Using WC in SIESTA, we calculate the volume per atom of PbTe (rock salt) at several settings of the share of Pb replaced by Sn, looking for the one that gives 33.357 Å³ within 0.100 Å³. Runs are available at 0, 25, 50, 75 and 100 % and at no other settings.

The first run, at 100 %, gives 31.632 Å³.

The value from the first run, made at the end of the range, is too low. The remaining settings all lie on one side, so 75 % comes next. It yields 32.273 Å³.

The straight line through our last two points crosses the target near 33 %. Running at 25 %, the closest setting, gives 33.421 Å³.

This is within the tolerance of the target, so the search ends here after three runs.